Using CHGNet 0.3.0 in the chgnet package, we look for the biaxial strain in the (010) plane at which the density of Cd4P6ICl (C2) comes to 4.521 g/cm³, with a tolerance of 0.005 g/cm³. Only the settings -1.6, -0.8, 0, +0.8 and +1.6 % are open to us for calculations.

At 0 %, our first run yields 4.547 g/cm³. The current value is too high, and stretching a crystal usually lowers its density. The next setting is therefore +1.6 %. It returns 4.500 g/cm³. A straight line through the last two runs reaches the target at about +0.89 %. The nearest available setting is +0.8 %, which gives 4.522 g/cm³. The result falls within the tolerance, so no further run is needed.